**The density of states near the Fermi level of CrMoC2 (R-3m) as the biaxial strain in the (0001) plane is varied**

In this exercise we ask at which biaxial strain in the (0001) plane the density of states near the Fermi level of CrMoC2 (R-3m) reaches 0.521 states/eV per atom, within 0.004 states/eV per atom. We answer the question with LDA calculations in CP2K 2026.2. The structures entering these calculations come from an earlier relaxation with PBE. Keep in mind that runs are available only at -2, -1, 0, +1 and +2 %, so the answer has to be one of these values.

The first calculation, at +1 %, yields 0.505 states/eV per atom.

That is below the target, but one point is not enough to know in which direction to move. A second run at +2 % gives 0.499 states/eV per atom.

Fitting a straight line through the last two runs, we expect the target at about -1.7 %, so the next run is at -2 %, the nearest possible setting. It gives 0.580 states/eV per atom.

The target now lies between the results at -2 % and +1 %, so we try 0 %, which lies between them. It gives 0.520 states/eV per atom.

This meets the target of 0.521 states/eV per atom within the tolerance, and the search is complete.

An interpolation between the runs places the exact value of 0.521 states/eV per atom at about -0.03 %.